Tuning the lattice parameter b of CoPt3Si3Ge (Pm) by pressure

For CoPt3Si3Ge (Pm), which pressure gives a lattice parameter b of 3.5338 Å, within 0.0030 Å? Each run is a PBE calculation in VASP 6.6.1. The calculations can be done at 0, 2, 4 and 8 GPa and at no other setting.

At 0 GPa, the first run gives 3.5623 Å. Because pressure usually shortens the lattice parameters and the current value is too high, the next setting to try is 4 GPa. This yields 3.5335 Å. This lies within the tolerance. The search ends. By interpolation, the value would be exactly 3.5338 Å at about 3.96 GPa.